The question is which of 12 crystals of space group R-3m has a band gap of 1.69 eV, within 0.20 eV. The band gap is calculated with HSE06 in VASP 6.6.1, one candidate at a time. The crystal structures were relaxed beforehand with PBEsol, not with the method used for these values. The table below gives the known mean atomic mass of each candidate.

```json
[
  {"candidate": "Na6BiP", "mean atomic mass (u)": 47.24},
  {"candidate": "HfGe5N8", "mean atomic mass (u)": 46.69},
  {"candidate": "Ba2CuIO2", "mean atomic mass (u)": 82.85},
  {"candidate": "ZnPbSe2", "mean atomic mass (u)": 107.63},
  {"candidate": "NaCu3O2", "mean atomic mass (u)": 40.94},
  {"candidate": "KCu3O2", "mean atomic mass (u)": 43.62},
  {"candidate": "K4BrCl3", "mean atomic mass (u)": 42.83},
  {"candidate": "Cu3AgO2", "mean atomic mass (u)": 55.08},
  {"candidate": "LiCu3O2", "mean atomic mass (u)": 38.26},
  {"candidate": "KGdTe2", "mean atomic mass (u)": 112.89},
  {"candidate": "AgSbTe2", "mean atomic mass (u)": 121.21},
  {"candidate": "Cu2Se", "mean atomic mass (u)": 68.69}
]
```

Earlier results for crystals of space group R-3m show that those with a higher mean atomic mass mostly have a smaller band gap. That is a useful guide when choosing the next candidate.

I started with NaCu3O2, which gives 2.71 eV.

That is too high, so the next candidate should have a higher mean atomic mass: Cu3AgO2, with 55.08 u. It gives 1.92 eV.

A straight line through the last two results puts the target at a mean atomic mass of about 59.20 u. Of the remaining candidates, Cu2Se comes nearest (68.69 u), and it gives 1.62 eV.

So this crystal is the one, found after three runs.